Calculations with PBEsol, carried out in VASP, are used to find the biaxial strain in the (111) plane that brings the band gap of CdTe (zinc blende) to 0.48 eV, within 0.01 eV. Runs exist for 0, +1, +2 and +3 % only.

Starting at 0 % yields 0.64 eV. Too high a value at the very first setting, which lies at one end of the range, leaves settings on one side only. Of these, +1 % is tried next and gives 0.55 eV. Drawing a straight line through the two latest results puts the target near +1.8 %. At +2 %, the nearest setting, the result is 0.48 eV. With that, the result lies within the tolerance, and the search stops after three runs.